One at a time, 11 crystals of space group R-3c are examined with r2SCAN in the unnamed code to find a crystal whose band gap comes to 2.971 eV, within 0.100 eV. The table below lists the candidates together with their volume per atom, as obtained in earlier calculations.

\begin{tabular}{lr}
\hline
candidate & volume per atom (Å³) \\
\hline
SrSnO3 & 13.27 \\
In2O3 & 12.75 \\
Cs6Cl4O & 39.07 \\
K2Br3 & 35.77 \\
AlInO3 & 9.91 \\
LuAl7Au3 & 17.61 \\
AlBiO3 & 10.75 \\
NbAl5 & 16.05 \\
Al2O3 & 8.50 \\
Ga2O3 & 9.64 \\
LiNbO3 & 10.62 \\
\hline
\end{tabular}

Among crystals of space group R-3c, previous calculations indicate that a larger volume per atom usually goes with a smaller band gap. This trend informs which candidate to examine next.

1. The search starts with Ga2O3, which gives 3.551 eV.
2. The last result lies above the target, which points to a crystal with a larger volume per atom. In2O3, at 12.75 Å³, produces 1.799 eV.
3. The target should lie near a volume per atom of 10.67 Å³, by a straight line through the last two results. LiNbO3 has 10.62 Å³, the nearest value left. The calculation gives 2.976 eV.

With this value close to 2.971 eV, the search has found its crystal after three runs.